# MgZnO2 (R-3m): choosing the strain along [1-100] under uniaxial stress to reach a target density

The target is a density of 5.24 g/cm³ for MgZnO2 (R-3m), with a tolerance of 0.01 g/cm³. We vary the strain along [1-100] under uniaxial stress and calculate each setting with PET-OMAD-S in UPET. For this question the available settings are -2, -1, 0, +1 and +2 %. Intermediate values cannot be run.

At 0 %, the first calculation gives 5.30 g/cm³. The result so far is too high, and stretching a crystal usually lowers its density. On that basis the search continues with +1 %, which returns 5.27 g/cm³. A straight line through the last two runs reaches the target at about +2.0 %. The nearest available setting is +2 %, which gives 5.24 g/cm³. The result lies within the tolerance, which completes the search after three runs.

For reference, every run is collected in the following table in the order it was carried out.

| strain (%) | density (g/cm³) |
|---|---|
| 0 | 5.30 |
| 1 | 5.27 |
| 2 | 5.24 |